We seek, among 10 crystals of space group C2/c, a crystal whose band gap is 6.2 eV to within 0.2 eV. Each candidate is calculated in turn using GLLB-SC in GPAW. The geometries used here come from an earlier relaxation with PBE.

For all candidates, the mean atomic mass is available beforehand:

| candidate | mean atomic mass (u) |
|---|---|
| BaS2 | 67.2 |
| Ca3Al2N4 | 25.6 |
| Ca3Ga2N4 | 35.1 |
| Li2ZrO3 | 25.5 |
| Ca3In2N4 | 45.1 |
| LiTaO3 | 47.2 |
| Zn2As3I | 80.4 |
| Zn3P2O8 | 29.7 |
| Si2Ge | 42.9 |
| Li2CO3 | 12.3 |

Among crystals of space group C2/c, a higher mean atomic mass mostly goes with a smaller band gap, according to earlier results. The search uses this rule. For Ca3Ga2N4, the first candidate, the calculation gives 3.6 eV. The result is below target, so a lower mean atomic mass is called for. Li2CO3 has 12.3 u and comes out at 8.6 eV. From the last two results, a linear estimate gives a mean atomic mass of roughly 23.2 u. Among the candidates left, Li2ZrO3 is nearest with 25.5 u. The result is 7.0 eV. A straight line through the last two results puts the target at a mean atomic mass of about 32.1 u. Of the remaining candidates, Zn3P2O8 comes nearest (29.7 u). It gives 6.3 eV. The search therefore ends with this crystal.